**The band gap of crystals that contain fluorine: a targeted search**

The aim is to find, among 8 crystals that contain fluorine, a crystal whose band gap is 0.4 eV to within 0.1 eV. Candidates were calculated one after another using PBEsol in SIESTA.

Earlier calculations provide the formation energy for every candidate, as given in the following table.

| candidate | formation energy (eV/atom) |
|---|---|
| CuF (wurtzite) | -0.8940 |
| CuGePF (P4/mmm) | -0.5989 |
| K2PdF4 (I4/mmm) | -2.2266 |
| K2NiF4 (I4/mmm) | -2.4831 |
| HfVF6 (Fm-3m) | -3.4304 |
| MnNF (Cmmm) | -1.0148 |
| K2PtF4 (I4/mmm) | -2.0404 |
| RbKCd2F6 (P4/mmm) | -2.5510 |

In earlier results for crystals that contain fluorine, crystals with a higher formation energy have mostly shown a smaller band gap. This observation is used to choose among the candidates.

The first candidate is K2PtF4, whose band gap comes out as 0.0 eV. As the result falls short of the target, the search moves to a lower formation energy. The next candidate, K2NiF4 (-2.4831 eV/atom), yields 0.5 eV. This crystal meets the target within the tolerance and is the one sought.